**Screening crystals that contain sulfur for a target effective electron mass**

The aim is to find, among 11 crystals that contain sulfur, one with an effective electron mass of 0.30 mₑ, within 0.01 mₑ. We calculate the effective electron mass for one candidate at a time with r2SCAN in VASP.

Earlier calculations give the minimum direct gap of each candidate, listed below.

| candidate | structure | minimum direct gap (eV) |
|---|---|---|
| Zn4CdSe4S | Imm2 | 1.8 |
| Pb2TeS | Pmm2 | 0.8 |
| In2SeS2 | Imm2 | 0.7 |
| CdHg5S6 | P1 | 1.6 |
| InCu2BS4 | I-4 | 1.6 |
| SrLi4CS | P-6m2 | 1.3 |
| SnS | Cmcm | 1.1 |
| MgS | wurtzite | 4.2 |
| Al2CS | I-42d | 2.1 |
| In2Se2S | Cm | 0.7 |
| CaAlInTe2S2 | C2 | 2.8 |

In earlier results for crystals that contain sulfur, the ones with a larger minimum direct gap have mostly had a larger effective electron mass too. We use this to pick the next candidate.

1. The first candidate is SnS, with an effective electron mass of 0.24 mₑ.
2. Too low. We move to a larger minimum direct gap and try CdHg5S6 (1.6 eV), which gives 0.46 mₑ.
3. The last two results, joined by a straight line, point to a minimum direct gap near 1.2 eV. Of the remaining crystals, SrLi4CS fits best (1.3 eV). Its result is 0.30 mₑ.

This is the crystal the search was after, found after three runs.